### Locating the pressure at which Na2LiSc3S6 (P2/m) reaches a target lattice parameter c

The question is which pressure brings the lattice parameter c of Na2LiSc3S6 (P2/m) to 8.948 Å, within 0.030 Å. Calculations with RPBE in SIESTA answer it. Runs are available only at 0, 5, 10 and 20 GPa.

Starting at 0 GPa, the calculation gives 9.295 Å. The value is too high. Since pressure usually shortens the lattice parameters, the next setting is 5 GPa, which gives 9.085 Å.

From a straight line through the two latest results, the target is expected near 8.3 GPa. At 10 GPa, the nearest setting available, the result is 8.927 Å. This is within tolerance. The search ends.